### Screening crystals of space group P3m1 by minimum direct gap

We calculate the minimum direct gap of 12 crystals of space group P3m1 one after another, with PBE+D3(BJ) in SIESTA, until one lands within 0.1 eV of 0.7 eV. The mean atomic mass of each candidate, known beforehand, appears below.

| candidate | mean atomic mass (u) |
|---|---|
| GaIn3Se4 | 91.26 |
| AlAgS2 | 49.74 |
| AlGa4In3Se8 | 80.13 |
| GaAlSb2 | 85.06 |
| ZnCdTe2 | 108.25 |
| Al2SbAs | 62.66 |
| Mg2SeS | 39.91 |
| Ga4SeS3 | 56.76 |
| Mg2AsCl | 39.75 |
| MgZnTe2 | 86.22 |
| Al4Te2SeS | 59.27 |
| Zn5CdS6 | 52.64 |

Earlier results for crystals of space group P3m1 show a trend: as the mean atomic mass grows, the minimum direct gap mostly falls. This trend steers the choice of the next candidate.

The search begins with GaAlSb2, whose minimum direct gap is 0.3 eV. That is too low, so the next candidate has a lower mean atomic mass: AlGa4In3Se8, at 80.13 u. It gives 0.7 eV. The result matches the target of 0.7 eV within the tolerance. This is the crystal the search looks for.